Tuning the in-plane stress of CdCu2GeSe4 (I-42m) by biaxial strain in the (001) plane

To establish the biaxial strain in the (001) plane at which the in-plane stress of CdCu2GeSe4 (I-42m) equaled -1.38 GPa to within 0.10 GPa, a series of PBEsol+D3(BJ) calculations was run in GPAW. Only the settings -2, -1, +1 and +2 % were available for the calculations.

A first calculation was performed at -1 % and yielded -0.69 GPa. The next step followed from the fact that more stretching needs more tensile stress. Given that the value so far was too high, -2 % was evaluated and produced -1.43 GPa.

This value fell within the tolerance, so the search was concluded after two runs. Interpolated between the runs, the value of -1.38 GPa corresponded to a setting of about -1.93 %.